### Choice of biaxial strain in the (10-10) plane for a required mean nearest-neighbour distance in LiCoO2 (R-3m)

This memo tracks a search on LiCoO2 (R-3m). The biaxial strain in the (10-10) plane is varied until the mean nearest-neighbour distance is 1.9252 Å within 0.0020 Å. All runs use PBEsol in VASP. The run grid is fixed at -3, -2, -1 and 0 %. Points between these settings cannot be run.

We begin at 0 % and get 1.9512 Å. Current result: too high. From physics, stretching a crystal usually moves its atoms apart. So the search moves to −2 %. Result: 1.9295 Å. Moving the right way, but not yet there. Next run: −3 %. It gives 1.9192 Å. The target 1.9252 Å sits between the results for −3 % and −2 %. These settings are neighbours, and no setting lies between them. Neither result is within the tolerance. Best result: 1.9295 Å, from −2 %. Estimated crossing point on a straight line: about −2.4 %.

Run log, in chronological order:

```
strain (%)  mean nearest-neighbour distance (Å)
0                                        1.9512
−2                                       1.9295
−3                                       1.9192
```